We want to find the pressure at which CaHfAl2O6 (R32) has a lattice parameter a of 5.162 Å, give or take 0.003 Å. To get there we run CHGNet 0.3.0+D3(BJ) calculations in the chgnet package. The settings we can run are 0, 2.5, 5, 7.5 and 10 GPa, and those are the only ones available to us.

The first run is at 5 GPa, and it gives 5.189 Å. Here the physics tells us where to go: pressure usually shortens the lattice parameters. Our value is too high, so we step to 10 GPa and get 5.161 Å. Close enough, so no further runs are needed. For the record, an interpolation between runs puts exactly 5.162 Å at roughly 9.82 GPa.